**Locating the pressure at which S (P3_221) attains a given volume per atom**

Using UPET with PET-OMat-S+D3(BJ), we determine the pressure at which the volume per atom of S (P3_221) comes to 19.880 Å³, allowing a tolerance of 0.200 Å³. Runs are limited to 0, 1.5, 3 and 4.5 GPa, and no intermediate settings are available.

A first calculation is made at 0 GPa and gives 22.971 Å³. So far the value is too high. It is known that pressure lowers the volume per atom. The search therefore moves to 3 GPa, which gives 19.743 Å³. The deviation from the target is now within the tolerance. In all, two runs were made. Between the runs, the value 19.880 Å³ itself would correspond to roughly 2.87 GPa.